Which biaxial strain in the (001) plane gives the strain normal to the plane we want for Ba2ZrTiO6 (P4mm)

For Ba2ZrTiO6 (P4mm) we search for the biaxial strain in the (001) plane that gives a strain normal to the plane of 1.19 % within 0.20 %. Each run is a PBEsol calculation in CP2K 2026.2. The setup allows runs at -3, -1.5, +1.5 and +3 % and at nothing in between.

We start at −3 % and get 2.92 %. The current result is too high. It helps to recall that a crystal that is stretched in a plane usually gets thinner across it. Following that, we moved to +1.5 %, with a result of −1.04 %.

Fitting a straight line to the last two runs gives an estimate of about −1.0 %. We take −1.5 %, as close as we can get, and obtain 1.31 %. That is close enough to 1.19 % to count, so the search ends after three runs.